Using the unnamed code and PBEsol, we look for the biaxial strain in the (11-20) plane at which the calculated band gap of AlAgO2 (P6_3/mmc) equals 1.668 eV, allowing a deviation of 0.020 eV. For this task, the runs have been set up at -1.5, -0.75, 0, +0.75 and +1.5 % and at no other settings.

At 0 %, where we start, the calculation gives 1.545 eV. This is too low, and from a single run we cannot tell which way to go, so we make a second run at −0.75 %. It gives 1.612 eV. A straight line through the last two runs reaches the target at about −1.38 %. The nearest available setting is −1.5 %, and it gives 1.679 eV. That is close enough to the target of 1.668 eV, and the search stops after three runs.